Which thickness of a film with (110) faces gives CdS (zinc blende) the desired minimum direct gap

We seek the thickness of a film with (110) faces that brings the minimum direct gap of CdS (zinc blende) to 2.106 eV. The tolerance is 0.030 eV. Calculations use rSCAN in VASP 6.6.1. Before these calculations, all structures had been relaxed with PBE. Calculations are available only at 4.2, 6.3, 8.4 and 10.5 Å.

The search begins at 4.2 Å, with a result of 2.428 eV.

The search began at an end of the available settings. That result exceeds the target. The next candidate is 6.3 Å, on the only side left. It yields 2.094 eV. The result lies within the tolerance. The search ends after two runs.